We want to find the strain along [0001] under uniaxial stress at which MnCdTeSe (R3m) has a mean nearest-neighbour distance of 2.5986 Å, give or take 0.0005 Å. The runs use LDA in CP2K. You can choose from -1, 0, +1 and +2 %. Other settings cannot be run.

Our first setting is +1 %, which gives 2.6020 Å. Running 0 % next gives 2.5987 Å. This setting was chosen because the value was too high and stretching a crystal usually moves its atoms apart. So 0 % is the setting we were looking for, with a value of 2.5987 Å, found in two runs.